### Searching crystals that contain caesium for a given formation energy

Using PET-MAD-S 1.6+D3(BJ) calculations in UPET, one crystal at a time, we look among 10 crystals that contain caesium for a formation energy of -1.367 eV/atom, within 0.070 eV/atom. Earlier calculations give the volume per atom of each candidate, as listed in the table below.

| candidate | volume per atom (Å³) |
|---|---|
| Cs2AgSbBr6 (Fm-3m) | 34.5 |
| CsRbTiF6 (P3m1) | 16.9 |
| CsBrF (I4/mmm) | 30.4 |
| Cs2AgSbCl6 (Fm-3m) | 30.1 |
| CsScTl2F6 (I4/m) | 19.8 |
| Cs2GeF6 (Fm-3m) | 19.7 |
| CsKF2 (P4/mmm) | 23.2 |
| Cs2Ca2Br3Cl3 (Pmm2) | 33.7 |
| Cs2SnI6 (Fm-3m) | 43.0 |
| Cs2AgSbI6 (Fm-3m) | 42.1 |

Among crystals that contain caesium, earlier results show that a larger volume per atom mostly goes with a higher formation energy. This trend helps us decide which candidate to try next.

The first candidate is Cs2AgSbCl6, and its formation energy comes out as -1.575 eV/atom. That falls short, so we pick a candidate with a larger volume per atom, namely Cs2Ca2Br3Cl3 (33.7 Å³), which yields -2.564 eV/atom. The result for Cs2Ca2Br3Cl3 moved away from the target, against the rule of thumb, so the volume per atom is not all that counts. We continue the search. We are below the target and therefore move to a larger volume per atom. For Cs2SnI6, at 43.0 Å³, we find -1.337 eV/atom. With this result the search ends, since the crystal matches the target of -1.367 eV/atom.